The pressure at which the effective hole mass of TiRuO3 (R3c) reaches 1.032 mₑ, within 0.009 mₑ, is sought here by calculations with r2SCAN in VASP. The settings considered here are restricted to 0, 2.5, 5 and 7.5 GPa.

Starting at 0 GPa, the calculation gives 1.104 mₑ. Since the result at the outermost setting already exceeded the target, only settings on one side were left. The calculation was then repeated with 5 GPa, which gave 0.974 mₑ.

From a straight line through the two most recent results, the target is expected at about 2.8 GPa. The run is made at 2.5 GPa, the nearest available setting, and gives 1.037 mₑ. This lies within the tolerance, and the search was concluded after three runs.